To find a crystal with a band gap of 1.47 eV, within 0.07 eV, candidates from a set of 8 crystals of space group P-4m2 are calculated one by one. The calculations use PW91 in FLEUR MaX-R8.1. Before these calculations, all structures were relaxed with a different method, PBE. Each candidate's mean atomic mass was available from the start and is listed below.

```
candidate	mean atomic mass (u)
In2SbN	91.35
InBP2	46.89
GaAlP2	39.66
GaAlAs2	61.64
HfSiC2	57.65
GaAlSb2	85.06
Zn2SeS	60.45
GaAlN2	31.18
```

Among crystals of space group P-4m2, earlier results suggest that the band gap mostly falls as the mean atomic mass rises. The search uses this to choose the next candidate. First, In2SbN is calculated. Its band gap is 0.00 eV. The last result is too low, so a crystal with a lower mean atomic mass is next: Zn2SeS, whose mean atomic mass is 60.45 u. It gives 1.44 eV. Zn2SeS gives 1.44 eV, which meets the target of 1.47 eV. In all, two runs were made.